This section searches 14 niobium-doped crystals that contain oxygen for one whose change in volume per atom is 1.106 %, within 0.080 %. Each candidate is calculated separately with PBEsol in VASP 6.6.1.

The table below lists the distance to the site's neighbours of each candidate as obtained in earlier calculations.

\begin{tabular}{lrrr}
\hline
candidate & crystal structure & defect & mean distance to neighbours (Å) \\
\hline
TiSiO4 & F-43m & Nb-doped, cell of 24 atoms & 1.87 \\
ZrWCO & R3m & Nb-doped, cell of 28 atoms & 2.20 \\
Mg2TiSiO6 & R3 & Nb-doped, cell of 40 atoms & 2.01 \\
WMoO6 & P4/nmm & Nb-doped, cell of 32 atoms & 1.92 \\
KTaO3 & cubic perovskite & Nb-doped, cell of 40 atoms & 1.99 \\
ZrHfGe2O8 & P422 & Nb-doped, cell of 48 atoms & 2.16 \\
Sr2HfTiO6 & I4/m & Nb-doped, cell of 40 atoms & 2.00 \\
ZrHf3O8 & Pmm2 & Nb-doped, cell of 24 atoms & 2.01 \\
YVO4 & I4\_1/amd & Nb-doped, cell of 36 atoms & 1.83 \\
Ba2ZrTiO6 & Fm-3m & Nb-doped, cell of 40 atoms & 1.99 \\
CdSnO3 & R32 & Nb-doped, cell of 40 atoms & 2.01 \\
LaYTa2O8 & P2 & Nb-doped, cell of 24 atoms & 2.02 \\
ScTa2AlO8 & Imm2 & Nb-doped, cell of 36 atoms & 1.99 \\
K3Mo2IO7 & P6\_3/mmc & Nb-doped, cell of 26 atoms & 1.86 \\
\hline
\end{tabular}

In selecting candidates, use was made of the observation that niobium-doped crystals that contain oxygen with a larger distance to the site's neighbours mostly have a smaller change in volume per atom, according to earlier results.

Nb-doped Sr2HfTiO6 is calculated first and gives -0.450 %.

The result lies below the target, so Nb-doped YVO4, whose distance to the site's neighbours is smaller at 1.83 Å, is calculated next. It yields 1.572 %.

A linear estimate from the last two results places the target near a distance to the site's neighbours of 1.87 Å. The closest remaining candidate is Nb-doped TiSiO4 (1.87 Å), which gives 2.351 %.

The calculation for Nb-doped TiSiO4 moved the result away from the target, in contradiction to the rule of thumb. The distance to the site's neighbours alone does not decide the outcome, and further candidates are calculated. To lower the result, a candidate with a larger distance to the site's neighbours is selected: Nb-doped KTaO3 (1.99 Å), giving -0.031 %.

From the last two results, a linear estimate gives a distance to the site's neighbours of roughly 1.93 Å. The nearest remaining candidate, Nb-doped WMoO6, has 1.92 Å and gives 1.041 %.

As the result lies within the tolerance, the search ended with this crystal.